Search among 11 crystals that contain oxygen for a shear modulus of 111.8 GPa (tolerance 3.0 GPa). Each candidate run separately, PBEsol in the unnamed code.

Earlier calculations give the following formation energy for the candidates.

```json
[
  {"candidate": "Sr2MnAlO5F", "structure": "Pmmm", "formation energy (eV/atom)": -2.79},
  {"candidate": "Ca3VO4", "structure": "Pm-3m", "formation energy (eV/atom)": -2.62},
  {"candidate": "LiCr3O8", "structure": "Pnnm", "formation energy (eV/atom)": -1.91},
  {"candidate": "ZnCd3O4", "structure": "Pm-3m", "formation energy (eV/atom)": -1.07},
  {"candidate": "FeTeO4F", "structure": "C2/c", "formation energy (eV/atom)": -1.07},
  {"candidate": "BaNaNb2O6", "structure": "P4/mmm", "formation energy (eV/atom)": -2.78},
  {"candidate": "Mg3CdSiSnO8", "structure": "R3m", "formation energy (eV/atom)": -2.25},
  {"candidate": "TiNi4SiO8", "structure": "F-43m", "formation energy (eV/atom)": -1.61},
  {"candidate": "Rb2CuAuO2", "structure": "C2/m", "formation energy (eV/atom)": -0.88},
  {"candidate": "Al2Cu2S3O", "structure": "Pm", "formation energy (eV/atom)": -0.99},
  {"candidate": "Ti4O", "structure": "Pm-3m", "formation energy (eV/atom)": -1.18}
]
```

For crystals that contain oxygen, earlier results give a trend: where the formation energy is higher, the shear modulus is mostly lower. The choice of candidates follows this.

Began with BaNaNb2O6, which gives 105.5 GPa.

This is too low, so the next candidate has a lower formation energy: Sr2MnAlO5F, with -2.79 eV/atom. It gives 113.8 GPa.

This crystal fits. No further candidates checked.